For LiBO2 (I-42d), the aim is a band gap of 7.822 eV, within 0.007 eV, and the biaxial strain in the (001) plane needed for it is sought through calculations with PBE in CP2K. All structures had first been relaxed with PBEsol. Runs could be performed at -0.75, 0, +0.75 and +1.5 % and at no other settings.

At -0.75 %, the first run yields 7.734 eV.
With the first run placed at the extreme end of the range and its result too low, the search could only move in one direction. +0.75 % was therefore tried next, giving 7.825 eV.
So +0.75 % is the answer, with a value of 7.825 eV, found after two runs.